Which of the crystals that contain vanadium has the wanted formation energy

The task is to pick from 11 crystals that contain vanadium one whose formation energy is −0.798 eV/atom, to within 0.100 eV/atom. I run LDA calculations in Quantum ESPRESSO for one candidate after another. The table below shows the mean nearest-neighbour distance for every candidate, taken from earlier calculations.

| candidate | mean nearest-neighbour distance (Å) |
|---|---|
| VBiC2 (R3m) | 1.9964 |
| V2InO4 (spinel) | 2.0276 |
| VCoSn (half-Heusler) | 2.4585 |
| V2Ga (I4/mmm) | 2.5264 |
| HfVCN (R3m) | 2.1210 |
| VOF (P2_1/c) | 1.9778 |
| VMnS4 (Cmmm) | 2.2231 |
| HfTiVO6 (P3m1) | 2.0185 |
| ZrVN2 (R-3m) | 2.1194 |
| VN (WC type) | 2.0270 |
| Nb2VN3 (P-6m2) | 2.1342 |

I choose using a trend from earlier results for crystals that contain vanadium: where the mean nearest-neighbour distance is larger, the formation energy is mostly higher as well.

My first choice is V2Ga, which gives −0.233 eV/atom.

To bring the value down I need a smaller mean nearest-neighbour distance, so I calculate VCoSn (2.4585 Å) and find −0.205 eV/atom.

With VCoSn I went further from the target, contrary to the rule of thumb. The mean nearest-neighbour distance alone does not decide the matter, and I go on. To bring the value down I need a smaller mean nearest-neighbour distance, so I calculate VMnS4 (2.2231 Å) and find −0.768 eV/atom.

This crystal meets the requirement, and the search ends.